Among 9 crystals of space group Cmcm, a crystal with a Drude plasma energy of 4.579 eV, within 0.060 eV, is sought. Each Drude plasma energy comes from a PBEsol calculation in the unnamed plane-wave code, done one candidate after another. Values of the volume per atom from earlier calculations are collected below for all candidates.

```
candidate  volume per atom (Å³)
ZrSi                       17.2
Ni2W                       12.0
TaB                        11.1
NiB                         7.8
Rh2W                       14.1
NbC                        12.0
ZrNi                       16.2
Ir2W                       14.5
ZrAl                       19.2
```

Earlier results for crystals of space group Cmcm show that those with a larger volume per atom mostly have a lower Drude plasma energy, and this guides the choice. The search begins with TaB, which gives 5.153 eV. Rh2W follows, as its volume per atom of 14.1 Å³ is larger and the last result was too high. The result is 4.701 eV. Drawing a straight line through the last two results points to a volume per atom of about 14.9 Å³. Ir2W, with 14.5 Å³, is nearest among those left and gives 4.421 eV. After three runs, no crystal matching the target of 4.579 eV was found. The results and the search rule place the required volume per atom between 14.1 Å³ and 14.5 Å³. No remaining candidate lies in this interval. Closest so far: Rh2W, with 4.701 eV.